The aim is to find the pressure that brings the mean nearest-neighbour distance of Hg3Te2Se (I-4m2) to 2.65 Å, to within 0.01 Å. Calculations use Stillinger-Weber in LAMMPS. Runs can only be done at 0, 2, 4 and 6 GPa.

Starting at 0 GPa, the calculation yields 2.72 Å.

The value so far is too high. Since pressure usually brings the atoms closer together, the next run uses 4 GPa, which gives 2.65 Å. Since this falls within the tolerance, no further run is needed.